Pd (fcc): choice of share of Pd replaced by Au for a target Debye temperature

Question: which share of Pd replaced by Au brings the Debye temperature of Pd (fcc) to 163.8 K, within 7.0 K? Method: PBEsol in VASP. The choice of setting is limited to 0, 50, 75 and 100 %.

First run: 147.9 K at 100 %.

The first run sat at the edge of the available settings. It came out too low. Settings on only one side are left to try. The run with 50 % gives 239.5 K.

The target is bracketed by 50 % and 100 %. A run at 75 %, inside that range, gives 167.0 K.

This is within the tolerance of the target. The search ends.

The setting for exactly 163.8 K is about 79.2 %, by interpolation between runs.